### Selecting from crystals of three elements by longitudinal speed of sound

Target: a longitudinal speed of sound of 7.6 km/s ± 0.1 km/s, sought among 11 crystals of three elements. Each candidate is a separate PET-OMat-S calculation in UPET 0.3.1.

The table below lists the volume per atom of each candidate, taken from earlier calculations.

| candidate | structure | volume per atom (Å³) |
|---|---|---|
| Ti6SeS5 | P-6m2 | 15.17 |
| AgPN2 | I-42d | 11.27 |
| MgPb2S3 | P-3m1 | 23.86 |
| Co2Pd5Pt | P4/mmm | 14.42 |
| GaIn3Bi4 | P-43m | 38.80 |
| Ta3ZnGa | Cmmm | 16.70 |
| VPtSi | P-62m | 14.50 |
| MgCo4S6 | R-3 | 14.13 |
| CoNi2B3 | C2/m | 7.95 |
| Fe2CoAu | Pmmm | 13.25 |
| HfNiO3 | R-3 | 11.50 |

Among crystals of three elements, a larger volume per atom has mostly gone with a lower longitudinal speed of sound in earlier results. The search used this as a guide. MgCo4S6 is calculated first and gives 6.3 km/s. As the result falls short of the target, the next candidate has a smaller volume per atom. AgPN2 (11.27 Å³) yields 6.8 km/s. With the result too low, the next choice is CoNi2B3, which has a smaller volume per atom (7.95 Å³). The calculation gives 7.6 km/s. That matches 7.6 km/s closely enough, so the search stops after three runs.